The density of Ba2ZrTiO6 (P4/mmm) depends on the strain along [110] under uniaxial stress. Target: 5.888 g/cm³, tolerance 0.005 g/cm³. Each run is a SevenNet-l3i5 calculation in SevenNet. Results can be obtained only for -1.6, -0.8, 0, +0.8 and +1.6 %.

At 0 %, the first calculation gives 5.909 g/cm³. It is known that stretching a crystal usually lowers its density. The value is too high, so +1.6 % is the next setting. It gives 5.861 g/cm³. By a straight line through the last two results, the target lies at about +0.70 %. Closest setting: +0.8 %. It gives 5.885 g/cm³. The result is close enough to 5.888 g/cm³. The search ends here, after three runs.

Table of all runs, in the order performed:

| strain (%) | density (g/cm³) |
|---|---|
| 0 | 5.909 |
| 1.6 | 5.861 |
| 0.8 | 5.885 |